Picking a crystal by its band gap from crystals that contain potassium

Among 8 crystals that contain potassium, which one has a band gap of 1.71 eV, within 0.20 eV? I find out with PBE0 calculations in PySCF, one crystal at a time. I took crystal structures that had already been relaxed with PBE. I list the known mean atomic mass for each candidate here.

| candidate | structure | mean atomic mass (u) |
|---|---|---|
| KAg2PS4 | I-42m | 51.76 |
| KCl | rock salt | 37.27 |
| KIn2AgSe4 | I-4 | 86.56 |
| K3BrCl2 | Immm | 44.68 |
| K3BrCl2 | P-3m1 | 44.68 |
| K3Bi | P6_3/mmc | 81.57 |
| KBr | rock salt | 59.50 |
| RbKIBr | P4/mmm | 82.84 |

Earlier results for crystals that contain potassium show that those with a higher mean atomic mass mostly have a smaller band gap. I use this to choose the next candidate.

For KAg2PS4, the first candidate, I get a band gap of 2.81 eV.

Too high. The next candidate should have a higher mean atomic mass, so I pick KBr (59.50 u), which gives 6.28 eV.

Against the rule of thumb, KBr takes me further from the target. The mean atomic mass alone does not decide the result, and I go on. I need a lower value, so I go to a crystal with a higher mean atomic mass. For KIn2AgSe4, with 86.56 u, I get 1.84 eV.

This is the crystal I was looking for, so the search ends after three runs.